Selecting among crystals of space group Pm-3m by volume per atom

To find which of 10 crystals of space group Pm-3m has a volume per atom of 31.68 Å³ within 0.70 Å³, candidates are calculated singly with r2SCAN+D3(BJ) in GPAW. Known values of the mean atomic mass for all candidates are given below.

```
candidate	mean atomic mass (u)
K3NaH4	18.04
As	74.92
Sr3MgO	60.63
KNa3H4	14.01
Ca3MgO	32.11
Ba3AsN	100.18
Ba3MgO	90.46
Na3AgBr4	62.06
P	30.97
Na4H3F	14.25
```

The choice among crystals of space group Pm-3m is guided by earlier results. Within crystals of space group Pm-3m, a higher mean atomic mass mostly comes with a larger volume per atom.

1. First, KNa3H4 is calculated: 15.83 Å³.
2. The target lies above this value, so As, at a higher mean atomic mass of 74.92 u, is calculated next: 19.43 Å³.
3. This is too low, so a crystal with a higher mean atomic mass is next: Ba3AsN, at 100.18 u. It gives 31.84 Å³.

The search ends with this crystal, which meets the target of 31.68 Å³ after three runs.